# Selection of a crystal with a target band gap from crystals of space group P3m1

Among 8 crystals of space group P3m1, a crystal is sought whose band gap equals 1.776 eV to within 0.050 eV. Candidates are calculated one after the other with mBJ in VASP 6.6.1. The crystal structures used here had previously been relaxed with PBE. The table below lists the candidates together with their mean atomic masses, which are already known.

```
candidate    mean atomic mass (u)
Si5Sn                       43.19
Mg2SeS                      39.91
Al3InN4                     31.47
MgZn7O8                     38.12
ScInN2                      46.95
Ga2InN3                     49.38
ZnCd3Te2Se2                101.97
InAlN2                      42.45
```

Among crystals of space group P3m1, a higher mean atomic mass has mostly gone with a smaller band gap in earlier results, and the search makes use of this.

The first candidate is Ga2InN3, whose band gap comes out as 1.415 eV.

This is too low, so a crystal with a lower mean atomic mass is taken next: InAlN2, whose mean atomic mass is 42.45 u. It gives 1.790 eV.

The search is complete, since this crystal meets the target, 1.776 eV.